Among 9 crystals that contain indium, the goal is a density of 10.51 g/cm³, within 0.20 g/cm³. Candidates are calculated individually with LDA using SIESTA 5.4.2. The mean atomic mass is already known for every candidate, as listed below.

| candidate | structure | mean atomic mass (u) |
|---|---|---|
| InAg5 | Pmm2 | 109.03 |
| AlInP2 | R-3m | 50.94 |
| GaInN2 | P-4m2 | 53.14 |
| InB3N4 | C2/m | 25.41 |
| Al3In2As5 | C2 | 68.52 |
| In2AgAu11Sn2 | I4/mmm | 171.35 |
| NaIn | Fd-3m | 68.91 |
| InBN2 | R32 | 38.41 |
| In5Cu3Sn3Sb | Amm2 | 103.55 |

For crystals that contain indium, earlier results show that those with a higher mean atomic mass mostly have a higher density. That helps decide which candidate to try next.

1. The first candidate is InBN2, with a density of 5.22 g/cm³.
2. Too low, so the next choice is In5Cu3Sn3Sb, whose mean atomic mass is higher at 103.55 u. The result is 7.57 g/cm³.
3. Since the result is too low, I moved to a crystal with a higher mean atomic mass, namely InAg5 (109.03 u), which gives 10.64 g/cm³.

This crystal matches the target within tolerance, which ends the search.